Which of these 9 crystals that contain manganese has a maximum atomic spin moment of 3.1 μB, within 0.1 μB? The maximum atomic spin moment is calculated with PBEsol in GPAW 26.7.0, one candidate at a time. The structures used here come from an earlier relaxation with PBE.

Earlier calculations have already provided the density of states near the Fermi level for all candidates. They are:

| candidate | DOS within 0.2 eV of the Fermi level (states/eV per atom) |
|---|---|
| Mn3Sn (P6_3/mmc) | 1.0 |
| Mn3Al3Rh2 (P-6m2) | 0.7 |
| MnCuTe2 (P-3m1) | 0.5 |
| LaMnCo (Imma) | 0.9 |
| MnFe4Ni3Pd2 (P4mm) | 0.8 |
| Mn2CdFe4Ge (R-3m) | 1.4 |
| MnCuP (P4/nmm) | 0.3 |
| MnPd (NiAs type) | 0.7 |
| MnGaPt (P6_3/mmc) | 0.6 |

Earlier results for crystals that contain manganese show that those with a higher density of states near the Fermi level mostly have a smaller maximum atomic spin moment. This helps decide which candidate to try next.

1. The search begins with Mn2CdFe4Ge, at 1.9 μB.
2. That is too low, so next comes a crystal with a lower density of states near the Fermi level: LaMnCo, at 0.9 states/eV per atom. It gives 2.7 μB.
3. Too low. We move to a lower density of states near the Fermi level and try MnPd (0.7 states/eV per atom), which gives 3.7 μB.
4. From the last two results, a straight line suggests a density of states near the Fermi level of roughly 0.8 states/eV per atom. We try MnFe4Ni3Pd2 (0.8 states/eV per atom), the nearest remaining, and get 3.4 μB.

No match this time. For the target (3.1 μB), the results and the selection rule point to a density of states near the Fermi level somewhere between 0.8 states/eV per atom and 0.9 states/eV per atom, and none of the candidates left to try lies there. Closest so far: MnFe4Ni3Pd2, with 3.4 μB.